At which strain along [0001] under uniaxial stress does the density of Ga2In2AsP3 (R3m) come to 4.522 g/cm³, within 0.006 g/cm³? I tried to answer this with GFN1-xTB calculations in tblite. The settings available to me were limited to -3, -1.5, 0, +1.5 and +3 %.

The first calculation, at +1.5 %, comes out at 4.534 g/cm³. So far the value was too high. It is well established that stretching a crystal usually lowers its density, so the next setting to try was +3 %, and it gave 4.503 g/cm³. Neither +1.5 % nor +3 % comes close enough, even though these neighbouring settings bracket the target of 4.522 g/cm³. Of the two, +1.5 % gets nearer, with 4.534 g/cm³. Drawing a straight line between their results, I estimate the target would be reached at about +2.1 %.